### Finding the pressure that gives Ti2N (I4_1/amd) the wanted lattice parameter a

At what pressure does Ti2N (I4_1/amd) reach a lattice parameter a of 4.1571 Å, within 0.0020 Å? To find out, I run calculations with CHGNet 0.3.0 in the chgnet package. Runs are possible only at the following settings: 0, 2.5, 5 and 7.5 GPa.

At 0 GPa the result is 4.1816 Å.

The value so far is too high. Since pressure usually shortens the lattice parameters, the next run moves to 2.5 GPa, which gives 4.1677 Å.

The straight line through the two latest points crosses the target at roughly 4.4 GPa. At 5 GPa, the nearest setting, the value is 4.1580 Å.

That is close enough to the target of 4.1571 Å, and the search stops after three runs.